# Finding a given volume per atom among crystals of space group P6/mmm

The target is a volume per atom of 12.0 Å³, within 1.0 Å³. The candidates are 12 crystals of space group P6/mmm. They are calculated one after the other with BLYP in VASP.

Each candidate's mean atomic mass is already available. The table shows it:

<table>
<tr><th>candidate</th><th>mean atomic mass (u)</th></tr>
<tr><td>TiSi2</td><td>34.68</td></tr>
<tr><td>Pb</td><td>207.20</td></tr>
<tr><td>Sn</td><td>118.71</td></tr>
<tr><td>Ba</td><td>137.33</td></tr>
<tr><td>Ga</td><td>69.72</td></tr>
<tr><td>La</td><td>138.91</td></tr>
<tr><td>Ag</td><td>107.87</td></tr>
<tr><td>Nb</td><td>92.91</td></tr>
<tr><td>Pt</td><td>195.08</td></tr>
<tr><td>Ta</td><td>180.95</td></tr>
<tr><td>Rh</td><td>102.91</td></tr>
<tr><td>Co</td><td>58.93</td></tr>
</table>

We rely on a trend seen in crystals of space group P6/mmm. There, the volume per atom is mostly larger when the mean atomic mass is higher. The trend applies only to crystals of space group P6/mmm.

First comes Ba. The calculated volume per atom is 67.8 Å³. Above target. We move to a lower mean atomic mass and calculate Co, at 58.93 u. This gives 11.5 Å³. This crystal meets the target. No further candidates are needed.